We want the Fermi velocity of In2CuAg (Pmm2) to equal 9.764 ×10⁵ m/s, within 0.020 ×10⁵ m/s. The setting we vary is the pressure. Each run is a PBEsol calculation in VASP. Keep in mind that only a few settings are available. They are 0, 4, 8 and 16 GPa.

We begin at 0 GPa. The first run gives 9.401 ×10⁵ m/s. A result that is too low at the outermost setting leaves only one direction open. The subsequent run therefore used 8 GPa, for which the value was 9.606 ×10⁵ m/s. Let us use a straight line through the last two results. It suggests about 14.2 GPa. The closest setting we can run is 16 GPa. The result there is 9.770 ×10⁵ m/s. This result is within the tolerance. No more runs are needed.